Out of 12 films with (010) faces that contain germanium, one with an ionisation energy of 4.921 eV is wanted, within 0.040 eV. The ionisation energy of each candidate is calculated separately, with LDA in CP2K. Structural relaxation was done in advance with PBE, and these calculations start from the relaxed structures. Earlier calculations give the band gap of each candidate, as listed below.

| candidate | crystal structure | film | band gap (eV) |
|---|---|---|---|
| Ge2Sb2Te5(010) | Cm | 12.2 Å | 0.500 |
| GeSnN2(010) | Ima2 | 7.8 Å | 1.253 |
| Si2GeC(010) | Cm | 3.4 Å | 0.819 |
| Ge5Te3SeS(010) | Cm | 4.1 Å | 0.919 |
| MgGeN2(010) | Pna2_1 | 16.6 Å | 2.081 |
| SiGe2C3(010) | Cm | 6.4 Å | 0.281 |
| Ge5Te4S(010) | Cm | 8.3 Å | 0.846 |
| Si3Ge5C2(010) | Cm | 7.3 Å | 0.315 |
| SiGe2Pb(010) | Cm | 4.2 Å | 0.433 |
| Ge2N2O(010) | Cmc2_1 | 5.8 Å | 1.463 |
| SiGe(010) | Cm | 4.0 Å, H-capped | 2.049 |
| Si3Ge3Sn2C2(010) | Cm | 3.8 Å | 0.799 |

In earlier results for films with (010) faces that contain germanium, the band gap and the ionisation energy mostly rise together, so that a larger band gap tends to mean a higher ionisation energy. The candidates are picked with this in mind.

The search begins with SiGe2Pb(010). Its ionisation energy is 4.790 eV.

That is too low. A candidate with a larger band gap is needed, so Ge2Sb2Te5(010) (0.500 eV) comes next and gives 4.863 eV.

Since the value is too low, the next choice is Si2GeC(010), with a larger band gap of 0.819 eV. The result is 4.981 eV.

A linear estimate from the last two results places the target near a band gap of 0.657 eV. The closest remaining candidate is Si3Ge3Sn2C2(010) (0.799 eV), which gives 4.921 eV.

This crystal meets the requirement, and the search ends here.